### Locating the pressure at which MgZnO2 (P-6m2) reaches a target density

Search over pressure for MgZnO2 (P-6m2). Goal: density 4.539 g/cm³ ± 0.009 g/cm³. Each run uses PBEsol in VASP. The available settings are limited to 0, 1.5, 3 and 4.5 GPa.

The first run, at 4.5 GPa, gives 4.647 g/cm³. The last result was too high. Given that pressure raises the density, 1.5 GPa is chosen next. It yields 4.559 g/cm³. The step was in the right direction but too small. At 0 GPa, further along, the result is 4.513 g/cm³. Result: no suitable setting. The target, 4.539 g/cm³, is bracketed by 0 GPa and 1.5 GPa, which are adjacent among the available settings. Neither is within tolerance. The nearest value, 4.559 g/cm³, comes from 1.5 GPa. Interpolating linearly gives about 0.8 GPa.